The goal is a shear modulus of 32 GPa, within 2 GPa, among 10 crystals of space group Cm. The candidates are calculated one by one with PET-OMAD-S+D3(BJ) in UPET 0.3.1. From previous calculations we already know the formation energy of each candidate. These values are listed here.

| candidate | formation energy (eV/atom) |
|---|---|
| Al4SbAsP2 | −0.312 |
| GaIn4Sb2As3 | −0.073 |
| AlGaInP3 | −0.328 |
| Al3GaB2N6 | −1.149 |
| AlGaInSb3 | −0.023 |
| AlGaInAs3 | −0.243 |
| AlGaInN3 | −0.739 |
| YBi2SbS6 | −0.897 |
| Al2GaIn3Sb6 | 0.000 |
| W4Te3Se5 | −0.356 |

Since earlier results for crystals of space group Cm show that those with a higher formation energy mostly have a lower shear modulus, we let the formation energy guide which candidate comes next. The search begins with GaIn4Sb2As3, at 24 GPa. Because the result is too low, we choose AlGaInAs3 next, whose formation energy of −0.243 eV/atom is lower. Its value is 31 GPa. This crystal meets the tolerance, and the search closes after two runs.